This section traces a search for the share of W replaced by Au at which the density of W (bcc) equals 18.593 g/cm³, within 0.040 g/cm³, based on PET-OMat-S calculations performed in UPET 0.3.1. Calculations are available only at the following settings: 0, 37.5, 62.5, 87.5 and 100 %.

The search opens with a run at 0 %, which gives 18.881 g/cm³. A value that is too high at the very end of the range leaves only one direction open. The search accordingly moves to 37.5 %, where the result is 18.838 g/cm³.

That moved toward the target without reaching it. Continuing in the same direction to 62.5 % gives 18.584 g/cm³. That result is close enough to the target, so no further runs are needed. In total the search took three runs.